Screening the formation energy of crystals that contain bismuth

Among 15 crystals that contain bismuth, we seek one whose formation energy is -0.600 eV/atom within 0.100 eV/atom, calculating candidates one by one with SevenNet-l3i5 in SevenNet.

The following table collects the mean nearest-neighbour distance of each candidate from earlier calculations.

\begin{tabular}{lr}
\hline
candidate & mean nearest-neighbour distance (Å) \\
\hline
Ba2TaBiO6 (Fm-3m) & 2.253 \\
Mg14SiBi (Amm2) & 3.091 \\
LaAl2BiO6 (R32) & 2.026 \\
LuScBi2O6 (P3m1) & 2.266 \\
Na2Sr6BiSbO12 (R-3) & 2.234 \\
In2BiN (P4/nmm) & 2.551 \\
RhBi (NiAs type) & 2.806 \\
YBi3Se2O4 (Amm2) & 2.493 \\
LiNb2BiO6 (P4/mmm) & 2.177 \\
BaTa2Bi2O9 (I4/mmm) & 2.135 \\
Na2LiBiO4 (P-6m2) & 2.186 \\
KZr2BiO6 (Amm2) & 2.159 \\
Sc2AlBiO6 (P-6m2) & 2.053 \\
NaBiTeO (P4/nmm) & 2.704 \\
Sr2NbBiO6 (Pmm2) & 2.111 \\
\hline
\end{tabular}

Among crystals that contain bismuth, a larger mean nearest-neighbour distance mostly goes with a higher formation energy, according to earlier results. The search uses this trend to pick the next candidate.

The search opens with YBi3Se2O4, at -1.495 eV/atom.

The value is too low, which points to a larger mean nearest-neighbour distance. The next candidate, RhBi at 2.806 Å, gives -0.196 eV/atom.

Following a straight line through the two latest results, the target lies at a mean nearest-neighbour distance near 2.709 Å, so NaBiTeO (2.704 Å), the nearest remaining candidate, is tried and gives -0.790 eV/atom.

After three runs, the search stops short of its aim. The accumulated results and the guiding rule place the mean nearest-neighbour distance of the wanted crystal between 2.704 Å and 2.806 Å. None of the remaining candidates lies in that interval, and the nearest value obtained was -0.790 eV/atom, for NaBiTeO.